The task is to find which of 9 crystals of four elements has a degree of spin polarisation near the Fermi level of 69.90 %, within 2.00 %. The degree of spin polarisation near the Fermi level is computed with LDA in SIESTA 5.4.2, one candidate at a time. Before these calculations, all structures had been relaxed with PBE. The mean atomic mass is already known for every candidate and is listed below.

| candidate | structure | mean atomic mass (u) |
|---|---|---|
| InTlCo2Cu2 | P-6m2 | 94.0 |
| MgMnGe2N4 | Cm | 35.1 |
| MnCoNiPt | Pmmm | 91.9 |
| RbBaFe4As4 | Cmmm | 74.6 |
| GaInCo2Cu2 | P-6m2 | 71.6 |
| CsRbFe4As4 | Cmmm | 74.1 |
| MnNiPdPt | Pmmm | 103.8 |
| Sr2ZrRuO6 | P4/mmm | 46.4 |
| MgCoGe2N4 | Cm | 35.6 |

We rely on a trend seen earlier for crystals of four elements: where the mean atomic mass is higher, the degree of spin polarisation near the Fermi level is mostly lower. This helps decide which candidate comes next.

We start with MnNiPdPt. It gives 4.19 %. Since the value is too low, the next choice is MgCoGe2N4, whose mean atomic mass of 35.6 u is lower. It yields 70.82 %. This is close enough to the target, and the search among the candidates ends here after two runs.